Which of the crystals that contain magnesium has the wanted maximum zone-centre phonon frequency without LO shift

Target maximum zone-centre phonon frequency without LO shift: 326 cm⁻¹, within 10 cm⁻¹. Candidates: 15 crystals that contain magnesium. Calculated one by one, PET-MAD-S 1.6, UPET.

Known mean atomic mass for each candidate:

| candidate | structure | mean atomic mass (u) |
|---|---|---|
| Mg2Sn | antifluorite | 56 |
| Mg4V2O9 | P-3c1 | 23 |
| LaMg2Te3F | P-6m2 | 84 |
| RbMgInP2 | P-4m2 | 57 |
| Mg3Sb2 | P-3m1 | 63 |
| Mg2Ag2CS | P4mm | 51 |
| MgNi | CsCl type | 41 |
| Ba6MgSc | P-6m2 | 112 |
| Mg2Zn3SeS4 | R3m | 45 |
| MgSnAsP | R3m | 62 |
| Mg3P2 | P-3m1 | 27 |
| Mg2B | rutile | 20 |
| MgZn2Cd3S6 | P3m1 | 57 |
| LiLa2MgAg4 | P4/mmm | 93 |
| MgPb3Se4 | R-3m | 120 |

Among crystals that contain magnesium, earlier results link a higher mean atomic mass to a lower maximum zone-centre phonon frequency without LO shift in most cases. The choice follows this.

Began with MgPb3Se4, which gives 242 cm⁻¹. This is below the target, so a crystal with a lower mean atomic mass is next: Ba6MgSc, with 112 u. It gives 116 cm⁻¹. Ba6MgSc breaks the trend. Cannot rely on mean atomic mass alone. Search goes on. Under target, so lower mean atomic mass next. Candidate LaMg2Te3F, mean atomic mass 84 u. Result: 279 cm⁻¹. Too low a result points to a lower mean atomic mass, and Mg3Sb2, at 63 u, is calculated next, yielding 250 cm⁻¹. Wrong direction with Mg3Sb2, despite its mean atomic mass. Keep searching. Under target, so lower mean atomic mass next. Candidate Mg2Ag2CS, mean atomic mass 51 u. Result: 555 cm⁻¹. Linear estimate for mean atomic mass: 60 u. MgSnAsP is closest among those left, with 62 u. Value 331 cm⁻¹. This crystal is the one we wanted. Search done after six runs.